# The lattice parameter b of Co3IrMo4 (Pmm2) and the pressure needed to hit the target

My goal was a lattice parameter b of 5.2564 Å for Co3IrMo4 (Pmm2), within 0.0020 Å, by adjusting the pressure. I did the calculations in VASP at the PBEsol level. Any run I do has to be at one of 0, 2, 4 and 6 GPa, as no other settings are possible.

At 0 GPa, the first result was 5.2912 Å. The last result was too high, and since pressure usually shortens the lattice parameters, 4 GPa was the sensible next setting. That run gave 5.2682 Å.

From a linear estimate based on the last two results, the target should lie near 6.1 GPa. I ran the closest available setting, 6 GPa, and got 5.2571 Å. This meets the target of 5.2564 Å within the tolerance, and I ended the search after three runs.